### Finding a crystal with a chosen effective electron mass among crystals of three elements

Calculations with rev-vdW-DF2 in VASP are used to find, among 10 crystals of three elements, one whose effective electron mass is 0.267 mₑ within 0.020 mₑ. Candidates are taken one at a time.

The following table lists the band gap of the candidates, drawn from calculations carried out earlier.

| candidate | band gap (eV) |
|---|---|
| PbBi2Se4 (R-3m) | 0.30 |
| Sn7PbO8 (Cm) | 1.17 |
| CdPSe3 (R-3) | 1.06 |
| InAlN2 (P3m1) | 0.61 |
| Mg3Sn5O8 (P4mm) | 1.17 |
| ZrSnS4 (P-3m1) | 0.79 |
| Ge2NCl (Pmn2_1) | 0.83 |
| Ge4Se3S (Pmc2_1) | 0.75 |
| PbC2O4 (P-1) | 2.69 |
| GaIn3S4 (Cm) | 0.67 |

Earlier results for crystals of three elements show that those with a larger band gap mostly have a larger effective electron mass. This trend, which holds for crystals of three elements, guides the choice of candidates.

The search starts with ZrSnS4, which gives 0.483 mₑ.

The value is too high. A crystal with a smaller band gap is taken next, GaIn3S4 (0.67 eV), and gives 0.134 mₑ.

That falls short, so the next candidate is Ge4Se3S, with a larger band gap of 0.75 eV. The calculation gives 0.228 mₑ.

Summary of the unsuccessful search: according to the rule used and the results to date, the required band gap lies between 0.75 eV and 0.79 eV. No candidate left untried falls in that range. Closest value: 0.228 mₑ, obtained for Ge4Se3S.